The question addressed here is which of 13 crystals that contain fluorine reaches a density of 6.3 g/cm³, with a tolerance of 0.2 g/cm³. It is answered by calculating the density with PBEsol+D3(BJ) in SIESTA, candidate by candidate.

Each candidate is listed below with its previously known mean atomic mass.

```
candidate         structure  mean atomic mass (u)
LaOF                   R-3m                 57.97
Cs2AgBiF6             Fm-3m                 69.67
CaBiS2F              P4/nmm                 66.44
Cs2InTlF6             Fm-3m                 69.90
MgF2               fluorite                 20.77
AgAuF4               I4/mcm                 63.47
CsCdCO3F              P-6m2                 46.33
CsPbF3     cubic perovskite                 79.42
KSbF6                 Fm-3m                 34.36
LuOF                   R-3m                 69.99
LaAgF4                 R-3m                 53.80
Cs2CuBiF6             Fm-3m                 65.23
NaCdF3     cubic perovskite                 38.48
```

The search is guided by earlier results for crystals that contain fluorine: in these, a higher mean atomic mass is mostly accompanied by a higher density.

LaAgF4 is taken as the starting candidate, and its density is found to be 5.7 g/cm³. With the value too low, LaOF is chosen next for its higher mean atomic mass of 57.97 u. The calculation returns 6.3 g/cm³. With this result inside the tolerance, the crystal sought has been found after two runs.